**Band gap screening of crystals that contain gallium**

Among 10 crystals that contain gallium, we look for one whose band gap equals 1.460 eV within 0.100 eV. GPAW calculates the band gap at the r2SCAN level for one candidate at a time. Before these runs, PBEsol relaxes each crystal structure.

The mean atomic mass is known beforehand for each candidate:

| candidate | structure | mean atomic mass (u) |
|---|---|---|
| AlGa3Sb2P2 | P3m1 | 67.7 |
| Al4GaP5 | Imm2 | 33.3 |
| Ga3InO6 | R3 | 42.0 |
| Ga2Te5 | I4/m | 111.1 |
| AlGaBP3 | Imm2 | 33.4 |
| GaIn3Se4 | I-42m | 91.3 |
| Al2GaSb2As | P3m1 | 73.7 |
| Ga5InP6 | Pmm2 | 54.1 |
| ScGa2N3 | P3m1 | 37.7 |
| Ga4SbAs3 | P-43m | 78.2 |

Earlier results show a trend within crystals that contain gallium. A higher mean atomic mass mostly comes with a smaller band gap, which points to the next candidate.

Starting with GaIn3Se4, we obtain 0.000 eV.

The value undershoots, so we select Ga5InP6, whose mean atomic mass of 54.1 u is lower. This gives 1.742 eV.

The straight line through the two latest results hits the target near a mean atomic mass of 60.1 u. AlGa3Sb2P2, at 67.7 u, is the nearest remaining choice and returns 0.000 eV.

The search ends without a match. The results so far and the search rule put the wanted crystal at a mean atomic mass between 54.1 u and 67.7 u, but no untried candidate falls in that range. The closest result belongs to Ga5InP6, at 1.742 eV.